### Strain along [100] under uniaxial stress and the volume per atom of Zr3Hf4C3N4 (I4mm)

This search looked for the strain along [100] under uniaxial stress that brought the volume per atom of Zr3Hf4C3N4 (I4mm) to 12.41 Å³, within 0.01 Å³, using PBE calculations in Quantum ESPRESSO. The settings open to the runs were limited to -2, -1, 0, +1 and +2 %.

The starting point was 0 %, where the value came out as 12.27 Å³.

At this point the result was too low. It is known that stretching a crystal usually gives it more volume, so the search moved to +2 %. This gave 12.41 Å³.

That value was close enough to 12.41 Å³, and the search stopped there, having taken two runs.